Choosing the biaxial strain in the (100) plane that gives Ga2Fe6C (P4/mmm) a wanted density of states near the Fermi level

We want the biaxial strain in the (100) plane at which Ga2Fe6C (P4/mmm) has a density of states near the Fermi level of 0.830 states/eV per atom, give or take 0.005 states/eV per atom. To find it we run PBEsol calculations with GPAW. What we have to work with is a fixed set of settings, namely -3.6, -2.4, -1.2 and 0 %.

The first run is at 0 %, and it comes out at 0.734 states/eV per atom. An extreme setting was tried first, and its value is too low. The search therefore moves to the remaining side, starting with −1.2 %, which yields 0.757 states/eV per atom.

We're heading in the right direction, just not far enough yet. Going on to −3.6 % gives 0.829 states/eV per atom. That is close enough, and with three runs made the search is finished.

Here are all of those runs again, listed in the order we did them.

```
strain (%)  DOS within 0.2 eV of the Fermi level (states/eV per atom)
0                                                               0.734
−1.2                                                            0.757
−3.6                                                            0.829
```